Finding the share of Mo replaced by W at which MoS2 (R3m) reaches the wanted lattice parameter c

I search for the share of Mo replaced by W that gives MoS2 (R3m) a lattice parameter c of 18.09 Å, within 0.01 Å. The runs use PBE+D3(BJ) in GPAW. I can run the calculations at 0, 33.3, 66.7 and 100 % and at no other settings.

At 66.7 %, the first run comes out at 18.04 Å. That falls short of the target, but one run alone does not show which way to go. At 0 % I get 17.95 Å. The last step goes the wrong way, so I try 100 %, on the other side. It gives 18.10 Å. This lies within the tolerance, so I stop the search. By interpolation between the runs, the value would be exactly 18.09 Å at about 94.4 %.

The table below lists all the runs I describe above, in the order I ran them.

```
share replaced (%)  c (Å)
66.7                18.04
0                   17.95
100                 18.10
```